Locating the biaxial strain in the (0001) plane at which ZrS2 (CdI2 type) reaches a target maximum zone-centre phonon frequency without LO shift

The question here is at which biaxial strain in the (0001) plane the maximum zone-centre phonon frequency without LO shift of ZrS2 (CdI2 type) reaches 342 cm⁻¹, within 1 cm⁻¹. We answer it with PBE+D3(BJ) calculations in VASP 6.6.1. We can run the calculation at -2.4, -1.6, -0.8 and 0 %, and at no other setting.

We start at 0 % and obtain 324 cm⁻¹. Because the first run already sat at the end of the range and came out too low, every remaining setting lies on one side of it. We therefore continued with -1.6 % and obtained 337 cm⁻¹.

The last two points, joined by a straight line, suggest about -2.22 %. We take the nearest available setting, -2.4 %, which gives 343 cm⁻¹. This meets the target of 342 cm⁻¹ within the tolerance, so no further runs are needed.

All runs from this section are summarised below, listed in the order in which they were done.

\begin{tabular}{lr}
\hline
strain (\%) & max. phonon at Γ, no LO shift (cm⁻¹) \\
\hline
0 & 324 \\
-1.6 & 337 \\
-2.4 & 343 \\
\hline
\end{tabular}